For SiC (wurtzite), the pressure is varied until the lattice parameter a lies within 0.0010 Å of 3.0681 Å. The lattice parameter a at each setting is calculated with Vashishta in LAMMPS. Runs are available only at 0, 1.5, 3 and 6 GPa.

We begin at 6 GPa and obtain 3.0487 Å. The result so far is too low. Since pressure usually shortens the lattice parameters, the next run uses 1.5 GPa, which gives 3.0652 Å.

Moving on in the same direction to 0 GPa gives 3.0711 Å. The target of 3.0681 Å lies between the results for the neighbouring settings 0 GPa and 1.5 GPa, but neither is within the tolerance. The closest is 1.5 GPa, with 3.0652 Å. A straight line between the two results reaches the target at about 0.8 GPa.

For reference, the runs are listed below in the order performed.

```
pressure (GPa)   a (Å)
6               3.0487
1.5             3.0652
0               3.0711
```